The search described below seeks the biaxial strain in the (001) plane at which LiBO2 (P2_1/c) has a band gap of 9.665 eV, within 0.010 eV, with every run done with GLLB-SC in GPAW 26.7.0. Before these calculations, all structures were relaxed with r2SCAN. Runs are available at -1.5, -1, -0.5 and 0 % and at no other settings, which means the setting in question can only be one of these.

At 0 %, the first value obtained is 9.751 eV. The first run sat at one end of the available settings, and its value came out too high. That left settings on one side only, so the search moved to -1 %, which gave 9.624 eV.

Drawing a straight line through the two most recent points puts the target at roughly -0.68 %, and the run at -0.5 %, the nearest available setting, yields 9.667 eV. The result is within the tolerance of the target, which concludes the search.